At which biaxial strain in the (001) plane does the effective hole mass of Al2Ga2SiO8 (Cm) reach 3.79 mₑ, within 0.01 mₑ? We answer this with r2SCAN calculations in VASP. Our calculations admit no settings other than -0.75, 0, +0.75 and +1.5 %.

We begin at 0 % and obtain 3.73 mₑ. We are below the target but cannot yet tell which way to move, so we calculate at +1.5 % as well. This gives 3.53 mₑ. A straight line through the two latest runs meets the target near -0.45 %. The closest setting on offer is -0.75 %. It returns 3.79 mₑ. This lies within the tolerance, and the search ends after three runs.

The table below collects the runs just described and keeps the order in which they were carried out.

```
strain (%)  hole mass (mₑ)
0                     3.73
1.5                   3.53
-0.75                 3.79
```